## Screening crystals of space group Cm for a target formation energy

This entry follows a search through 11 crystals of space group Cm for a formation energy of −0.3527 eV/atom, within 0.0400 eV/atom. Each candidate is calculated in turn with PBEsol, using VASP 6.6.1.

The mean nearest-neighbour distance of every candidate is already known from earlier calculations:

```json
[
  {"candidate": "MgCd3Te4", "mean nearest-neighbour distance (Å)": 2.80},
  {"candidate": "MgGe2SnN4", "mean nearest-neighbour distance (Å)": 1.91},
  {"candidate": "Ta2Nb2WMoC3N3", "mean nearest-neighbour distance (Å)": 2.17},
  {"candidate": "NiCu3Pt2", "mean nearest-neighbour distance (Å)": 2.54},
  {"candidate": "FePd5", "mean nearest-neighbour distance (Å)": 2.65},
  {"candidate": "TaVP2O10", "mean nearest-neighbour distance (Å)": 1.57},
  {"candidate": "Ga3In3SbAs2P3", "mean nearest-neighbour distance (Å)": 2.48},
  {"candidate": "NbW3Si6Ge2", "mean nearest-neighbour distance (Å)": 2.61},
  {"candidate": "Ga5InN6", "mean nearest-neighbour distance (Å)": 1.96},
  {"candidate": "Al2Ga2As3P", "mean nearest-neighbour distance (Å)": 2.41},
  {"candidate": "Mg3CdS4", "mean nearest-neighbour distance (Å)": 2.45}
]
```

Since earlier results for crystals of space group Cm show a larger mean nearest-neighbour distance mostly going with a higher formation energy, the search follows that pattern when choosing candidates. Starting with Mg3CdS4, we get −1.2199 eV/atom. The result is below the target, so the next candidate should have a larger mean nearest-neighbour distance. FePd5, with 2.65 Å, comes out at −0.0419 eV/atom. The last two results, joined by a straight line, point to a mean nearest-neighbour distance near 2.60 Å. Of the remaining crystals, NbW3Si6Ge2 fits best (2.61 Å). Its result is −0.3801 eV/atom. So this is the crystal we were looking for.